The search covers 10 crystals of space group P4/nmm that contain selenium, with the goal of an elastic constant C12 of 83 GPa to within 3 GPa. Candidates are calculated one by one with PET-OMAD-S as implemented in UPET. The table below lists the formation energy of each candidate, taken from earlier calculations.

```
candidate  formation energy (eV/atom)
CuAgSe                         -0.039
ZrSiSe                         -1.186
HfSnSe                         -0.765
RbLiSe                         -1.201
CsLiSe                         -1.220
HfSiSe                         -1.087
HfGeSe                         -1.025
TiSiSe                         -0.969
KLiSe                          -1.223
NaLiSe                         -1.170
```

Earlier results for crystals of space group P4/nmm that contain selenium indicate that the formation energy and the elastic constant C12 mostly rise together. Candidates with a higher formation energy are therefore expected to have a higher elastic constant C12. Starting with ZrSiSe, the search obtains an elastic constant C12 of 76 GPa. This is too low, so the next candidate should have a higher formation energy: HfSiSe, with -1.087 eV/atom. It gives 84 GPa. That result is within the tolerance, so this is the crystal that was sought.